We look for a crystal with a mean nearest-neighbour distance of 2.325 Å, give or take 0.030 Å, among 11 crystals of space group P3m1 that contain oxygen. The mean nearest-neighbour distance is computed for one candidate after another, with PBE in CP2K.

The following table gives the known mean atomic mass of each candidate.

| candidate | mean atomic mass (u) |
|---|---|
| Ba2SO | 80.68 |
| NbVCO | 42.96 |
| YScO3 | 36.37 |
| MnZnSO | 42.09 |
| Ba2TeO | 104.56 |
| CsScWMoO8 | 48.80 |
| LaLu2TiO6 | 63.27 |
| ReWMoO9 | 50.83 |
| GaCuO2 | 41.32 |
| Ba2SeO | 92.41 |
| Mg2CdO3 | 34.84 |

Past results for crystals of space group P3m1 that contain oxygen point the way: a higher mean atomic mass has mostly come with a larger mean nearest-neighbour distance, and the choice follows from that.

Our first calculation is for LaLu2TiO6 and gives 2.217 Å. That is too low, so a crystal with a higher mean atomic mass is next: Ba2SeO, whose mean atomic mass is 92.41 u. It gives 2.756 Å. Being too high, this points towards a lower mean atomic mass. The candidate Ba2SO, with a mean atomic mass of 80.68 u, gives 2.726 Å. The search stops here without a match. Going by the results so far and the rule that guided the search, the crystal we are after should have a mean atomic mass between 63.27 u and 80.68 u, but none of the candidates not yet tried falls in that range. The closest result came from LaLu2TiO6, at 2.217 Å. This took three runs in total.